## Density of WSeS (P6_3mc) as a function of biaxial strain in the (0001) plane

The question here is at which biaxial strain in the (0001) plane the density of WSeS (P6_3mc) reaches 9.09 g/cm³, within 0.03 g/cm³. We answer it with calculations using PBE+D3(BJ) in the unnamed plane-wave code. Calculations are available only at the following settings: -2, -1, 0, +1 and +2 %.

A first calculation at 0 % yields 8.80 g/cm³. Given that the value is too low and that stretching a crystal usually lowers its density, the appropriate next setting is -2 %. It yields 9.09 g/cm³. That is close enough to the target of 9.09 g/cm³, and the search ends after two runs.